Sr2MnO4 (I4/mmm): choosing the strain along [110] under uniaxial stress to reach a target uniaxial stress

This section describes a search: at which strain along [110] under uniaxial stress does the uniaxial stress of Sr2MnO4 (I4/mmm) come to -2.391 GPa, within 0.500 GPa? The calculations were done with r2SCAN, using VASP. We can run the calculation at -2, -1, +1 and +2 %, and at no other setting.

The search begins at -2 %, with a result of -5.130 GPa.

The result so far is too low, and more stretching needs more tensile stress. On that basis the search continues with -1 %, which returns -2.476 GPa. The result lies within the tolerance, which completes the search after two runs.